## Biaxial strain in the (110) plane required for a chosen in-plane stress in Au (fcc)

The aim is to find the biaxial strain in the (110) plane at which Au (fcc) has an in-plane stress of 0.574 GPa to within 0.200 GPa, using revPBE in SIESTA. We can carry out calculations at -2.4, -1.2, +1.2 and +2.4 %, and at no other settings.

Starting at +2.4 %, we obtain 1.107 GPa. Because more stretching needs more tensile stress, a result that is too high calls for a move towards -1.2 %. That run gives -0.882 GPa. Drawing a straight line through the last two results suggests about +1.4 %. The nearest setting we can use is +1.2 %, giving 0.624 GPa. That falls within the tolerance, which ends the search after three runs.

Every run mentioned above appears in the table that follows, listed in order of calculation.

\begin{tabular}{lr}
\hline
strain (\%) & in-plane stress (GPa) \\
\hline
2.4 & 1.107 \\
-1.2 & -0.882 \\
1.2 & 0.624 \\
\hline
\end{tabular}